## Finding the pressure that gives MgTe (zinc blende) a set volume per atom

The task was to find the pressure that brought the volume per atom of MgTe (zinc blende) to 27.5 Å³, within 0.6 Å³. Calculations were done with LDA in the unnamed plane-wave code. Runs were possible only at -2, -1, 0, 0.9, 2.1, 4.5, 9, 15, 22.5 and 30 GPa.

A first run at 0 GPa gave 32.3 Å³. 2.1 GPa came next and gave 30.7 Å³. It was chosen because the value had been too high and pressure lowers the volume per atom. From a straight line through the last two points, the target lay at about 6.30 GPa. The run at 4.5 GPa, the nearest setting, gave 29.4 Å³. A straight line through the last two runs reached the target at about 8.01 GPa. The nearest available setting was 9 GPa, which gave 27.4 Å³. This was within the tolerance, and the search ended after four runs.